Using WC in SIESTA 5.4.2, we searched for the share of Zn replaced by Mg that brings the mean nearest-neighbour distance of ZnAlSbTe (R3m) to 2.6605 Å, with a tolerance of 0.0040 Å. Only the settings 0, 33.3, 66.7 and 100 % were available for runs, and no values between them have been computed.

We began at 33.3 % and obtained 2.6690 Å. Since the value was above the target and one run alone gave no indication of direction, we tried 0 % next and obtained 2.6506 Å. The search ended without a setting that meets the tolerance. The target of 2.6605 Å lies between the results for the neighbouring settings 0 % and 33.3 %, but neither comes close enough, and the nearer of the two is 33.3 % with 2.6690 Å. A straight line between the two results reaches the target at about 18 %.